**What pressure brings the band gap of Al3InN4 (P-43m) to a target value**

Using PBEsol in FLEUR MaX-R8.1, I searched for the pressure at which Al3InN4 (P-43m) has a band gap of 2.43 eV, within 0.01 eV. Structures came from an earlier relaxation with PBE. Keep in mind that calculations could only be done for 0, 1.5, 3 and 4.5 GPa.

The first run, at 0 GPa, gives 2.33 eV. With the first run at the end of the range already too low, the search could only move one way. Running 3 GPa gave 2.43 eV. That matches 2.43 eV within tolerance, so the search is done.